## Selection of a crystal with a given density from crystals of two elements

A density of 3.562 g/cm³, to within 0.100 g/cm³, is sought among 8 crystals of two elements. One candidate at a time is calculated with PBE+D3(BJ) in Quantum ESPRESSO.

Known values of the mean atomic mass are given for all candidates in the following table.

| candidate | mean atomic mass (u) |
|---|---|
| CdO (zinc blende) | 64.2 |
| SrSi2 (P4_132) | 47.9 |
| InS (zinc blende) | 73.4 |
| InSb (wurtzite) | 118.3 |
| In2Te3 (P3m1) | 122.5 |
| Bi2S3 (R-3m) | 102.8 |
| In2Te3 (Imm2) | 122.5 |
| HgTe (P3_221) | 164.1 |

Among crystals of two elements, those with a higher mean atomic mass have mostly been found to have a higher density as well. The choice is guided accordingly.

Starting with InSb, the result is 5.593 g/cm³.

As the value lies above the target, InS is selected, having a lower mean atomic mass of 73.4 u. It gives 4.036 g/cm³.

A straight line through the last two results puts the target at a mean atomic mass of about 59.7 u. Of the candidates left, CdO comes nearest, at 64.2 u. It gives 6.395 g/cm³.

For CdO, the rule of thumb fails, as the result departs from the target. Other factors besides the mean atomic mass must play a part, and the search proceeds. Since the result is too high, a lower mean atomic mass is required. The candidate SrSi2 (47.9 u) gives 3.514 g/cm³.

This is the crystal that was sought, and the search ends after four runs.